# Locating the biaxial strain in the (110) plane at which Na2Se (antifluorite) reached the desired band gap

The question was at which biaxial strain in the (110) plane the band gap of Na2Se (antifluorite) would reach 1.945 eV, within 0.007 eV. Calculations with PBEsol in Elk 10.4.9 were used to answer it. Calculations could be performed at -1, 0, +1 and +2 %, and at these settings alone.

A first run was made at 0 %. It gave 2.006 eV. As the result lay above the target and the direction was not yet known, a second run was made at +2 %. This gave 1.871 eV. A straight line through the two most recent runs met the target at roughly +0.9 %. Since +1 % was the nearest available setting, it was taken next. It gave 1.940 eV. This result met the target of 1.945 eV within the tolerance, which ended the search after three runs.